Crystals that contain indium: looking for a chosen formation energy

We look for a crystal with a formation energy of -1.0773 eV/atom, give or take 0.0600 eV/atom, among 12 crystals that contain indium. The formation energy is computed for one candidate after another, with r2SCAN in VASP 6.6.1.

The table below lists the mean atomic mass of each candidate, which is already known.

```
candidate     structure  mean atomic mass (u)
Mg2InAgSe4        I-42m                 73.40
AlGa6InSb8        F-43m                 95.89
Al2InSi3C3N3       P31m                 27.59
AlIn2Sb2As         Imm2                 95.84
In3B5As8             Pm                 62.37
ScZn2Al2InO8       C2/m                 33.75
ScInN2           P4/nmm                 46.95
GaInSe2             R3m                 85.62
GaInS3              R3c                 56.14
Al2In3As5            Cm                 77.30
In2TeO2          I4/mmm                 77.85
Sc5InN6              Cm                 35.30
```

To pick the next candidate, it helps that in earlier results for crystals that contain indium, those with a higher mean atomic mass mostly had a higher formation energy. We start with AlIn2Sb2As, which gives a formation energy of -0.2967 eV/atom. Being too high, this points towards a lower mean atomic mass. The candidate Mg2InAgSe4, with a mean atomic mass of 73.40 u, gives -0.9976 eV/atom. The value lies above the target, and GaInS3, whose mean atomic mass of 56.14 u is lower, is tried next. The result is -0.6729 eV/atom. The step to GaInS3 went against expectations and away from the target. The mean atomic mass alone does not decide the outcome, and we continue from here. Being too high, this points towards a lower mean atomic mass. The candidate ScInN2, with a mean atomic mass of 46.95 u, gives -1.0593 eV/atom. This is the crystal we were looking for, so the search stops here.